We look for a crystal among 13 crystals that contain zirconium with a formation energy of −3.09 eV/atom, to within 0.10 eV/atom. Each candidate is calculated separately, using r2SCAN in VASP. The following table gives the mean nearest-neighbour distance for each candidate, as obtained in earlier calculations.

| candidate | mean nearest-neighbour distance (Å) |
|---|---|
| Zr2TiPtSi4 (Pm) | 2.51 |
| Zr7HfC3N5 (Cm) | 2.29 |
| ZrNbV2Si4 (Pmm2) | 2.51 |
| Zr2Hf4P5C (Cm) | 2.49 |
| SrZrVPbO6 (F-43m) | 2.12 |
| ZrHfTi2N4 (I-4m2) | 2.18 |
| ZrHfTaSi (Pm) | 2.69 |
| Zr4CrN5 (I4/m) | 2.21 |
| ZrAlWC (P3m1) | 2.35 |
| ZrTiSn2O6 (Fm-3m) | 2.15 |
| KZr2AlO6 (Fm-3m) | 2.23 |
| MgZr2ZnO6 (Cm) | 2.05 |
| ZrGa5Co (P4/mmm) | 2.55 |

In earlier results for crystals that contain zirconium, the formation energy has mostly been higher where the mean nearest-neighbour distance is larger, so the mean nearest-neighbour distance serves as a guide for picking candidates.

The search begins with Zr4CrN5, whose formation energy is −1.71 eV/atom.

The result is above the target. We move to a crystal with a smaller mean nearest-neighbour distance, MgZr2ZnO6 at 2.05 Å, and obtain −3.09 eV/atom.

This is the crystal the search was looking for.